This search goes through 13 crystals that contain silicon to find one with a density of states near the Fermi level of 0.078 states/eV per atom within 0.010 states/eV per atom. The calculations use LDA in GPAW, one crystal at a time. The crystal structures used here had been relaxed beforehand with rVV10.

For all candidates, the mean atomic mass is known in advance. The values are as follows.

| candidate | mean atomic mass (u) |
|---|---|
| Si3Ge2Sn2C3 (P3m1) | 50 |
| TaSi4Ge2C3 (P3m1) | 47 |
| ZnSiGe2O5 (P3m1) | 35 |
| ZrSi4Ge2C3 (P3m1) | 38 |
| ZrSi3Ge2C2 (P3m1) | 43 |
| SiC (P-6m2) | 20 |
| SiC (rock salt) | 20 |
| SiC (P3m1) | 20 |
| SiSnTe (P4/nmm) | 91 |
| Si3Sn2Pb2C3 (P3m1) | 77 |
| Si3Ge2PbC2 (P3m1) | 58 |
| Si4GeC3 (P3m1) | 28 |
| Si3GeSnC3 (P3m1) | 39 |

The choice of candidates is guided by earlier results for crystals that contain silicon, in which a higher mean atomic mass mostly came with a higher density of states near the Fermi level.

For ZrSi4Ge2C3, the first crystal calculated, the result is 0.305 states/eV per atom.

Since the value is too high, the next candidate is SiC (P-6m2), with a lower mean atomic mass of 20 u. Its result is 0.081 states/eV per atom.

It matches the target of 0.078 states/eV per atom within the tolerance, and the search stops after two runs.